This section finds the strain along [11-20] under uniaxial stress at which AlGaIn2O6 (R3) has a band gap of 2.031 eV, within 0.009 eV. The runs use LDA in SIESTA 5.4.2. Before these calculations, the structures were relaxed with PBEsol. The available runs are limited to -3, -1.5, 0, +1.5 and +3 %.

Starting at −3 %, the value is 2.132 eV.
Too high a result at the end of the range leaves only one direction open. The first run gave such a result. The next run therefore uses 0 %. It yields 2.097 eV.
This is closer, but still short of the target. The next run goes on to +1.5 %. It gives 2.027 eV.
That is within the tolerance, so no further run is needed.
Between the runs, an interpolation gives +1.41 % as the setting for exactly 2.031 eV.

The table that follows summarises the runs. Their order is the order of calculation.

| strain (%) | band gap (eV) |
|---|---|
| −3 | 2.132 |
| 0 | 2.097 |
| 1.5 | 2.027 |